Which of the films with (100) faces has the wanted electron affinity

The question was which of these 14 films with (100) faces has an electron affinity of 3.698 eV, give or take 0.060 eV. I ran the candidates one by one with PBE in CP2K. The structures were relaxed first, with PBEsol. These calculations used them as they were.

The table lists the band gap of every candidate. These values come from earlier calculations.

| candidate | crystal structure | film | band gap (eV) |
|---|---|---|---|
| Sc3Al2N5(100) | C2/m | 13.2 Å | 0.93 |
| Al2B3N5(100) | C2 | 12.5 Å | 3.56 |
| SiGe4Sn(100) | Imm2 | 4.1 Å, H-capped | 1.50 |
| ZrSiO4(100) | I4_1/amd | 9.9 Å | 4.28 |
| ScNbO4(100) | Pmn2_1 | 6.8 Å | 2.48 |
| Ga3As2P(100) | Imm2 | 3.9 Å | 1.66 |
| Ga2InAs2P(100) | Imm2 | 6.1 Å | 0.30 |
| Al2In2S5O(100) | C2 | 9.1 Å | 0.98 |
| ZnSiN2(100) | Pna2_1 | 10.5 Å | 2.17 |
| CsTlP2S6(100) | Imm2 | 7.1 Å | 1.71 |
| GaInTe5(100) | I-4 | 7.9 Å | 1.28 |
| SiGe3Sn2(100) | Imm2 | 8.3 Å, H-capped | 0.49 |
| CaLi2GeO4(100) | I-42m | 5.1 Å | 3.45 |
| AlIn2Cu3O6(100) | C2/m | 15.2 Å | 0.38 |

Earlier results help here. For films with (100) faces, those with a larger band gap mostly show a smaller electron affinity. So the band gap guides the search. Al2In2S5O(100) came first, with a result of 4.675 eV. The result was above the target. So I went to a larger band gap and chose ScNbO4(100) (2.48 eV). That gave 3.589 eV. A linear estimate from the last two results points to a band gap near 2.33 eV. The closest remaining candidate is ZnSiN2(100) (2.17 eV). The result was 3.458 eV. That didn't follow the rule. The result for ZnSiN2(100) moved away from the target, so more than band gap matters here. I kept going. Being below the target, this points to a smaller band gap, so we try CsTlP2S6(100) at 1.71 eV. It yields 3.736 eV. This one fits, so I stopped here.